**Selection of a crystal by minimum optical phonon frequency from crystals of space group Cm**

This search looked for a crystal among 9 crystals of space group Cm whose minimum optical phonon frequency came to 38.49 cm⁻¹ within 3.00 cm⁻¹, calculating each candidate in turn with PET-OMat-S in UPET.

Values of the bulk modulus, taken from earlier calculations, were available for all candidates and are listed below.

| candidate | bulk modulus (GPa) |
|---|---|
| TaNb3C2N2 | 233 |
| Y3Sc2InN6 | 165 |
| Ta3Si3C5 | 220 |
| Ga3In2Sb3As2 | 44 |
| Al3GaIn2P6 | 72 |
| HfTi7Si8 | 145 |
| In6SbAs5 | 45 |
| In3CuSn | 48 |
| Al3In2Sb3As2 | 49 |

Earlier results for crystals of space group Cm had shown that those with a higher bulk modulus mostly had a higher minimum optical phonon frequency. This guided the choice of candidates. The search started with HfTi7Si8, for which the result was 118.25 cm⁻¹. The result exceeded the target, and Ga3In2Sb3As2, whose bulk modulus was 44 GPa, was chosen for its lower bulk modulus. It gave 37.83 cm⁻¹. The result matched the target of 38.49 cm⁻¹ within the tolerance, so this crystal was the one sought.